Among 10 crystals that contain carbon, one with a formation energy of 0.60 eV/atom, within 0.08 eV/atom, is sought. Candidates are calculated one at a time with PET-MAD-S 1.6 in UPET.

The following values of volume per atom for the candidates come from earlier calculations.

| candidate | structure | volume per atom (Å³) |
|---|---|---|
| Ti2CS | P6_3/mmc | 12.494 |
| TaAlCN | P3m1 | 12.504 |
| CaAl2C2 | P2/m | 14.617 |
| SiSnC2 | P3m1 | 13.171 |
| TaGeC2 | P6_3mc | 13.235 |
| Ti2TaC3 | P-3m1 | 10.510 |
| Si4SnC5 | I-4m2 | 11.382 |
| Ge5C3 | Pmm2 | 14.107 |
| Zr4CN3 | Cmmm | 12.370 |
| Ge4SnC | P3m1 | 21.019 |

The choice rests on earlier results for crystals that contain carbon, in which a larger volume per atom mostly comes with a higher formation energy. The first candidate is Ti2TaC3, and its formation energy comes out as −0.98 eV/atom. Since the value is too low, Ge5C3 follows, with its larger volume per atom of 14.107 Å³. The result is 0.51 eV/atom. A linear estimate puts the target near a volume per atom of 14.324 Å³, so CaAl2C2, the nearest remaining at 14.617 Å³, comes next. The result is 0.08 eV/atom. With CaAl2C2, the result moves away from the target despite its volume per atom. The rule of thumb is only a guide, and the search continues. Since the value is too low, Ge4SnC follows, with its larger volume per atom of 21.019 Å³. The result is 0.54 eV/atom. This crystal meets the target within the tolerance, which ends the search.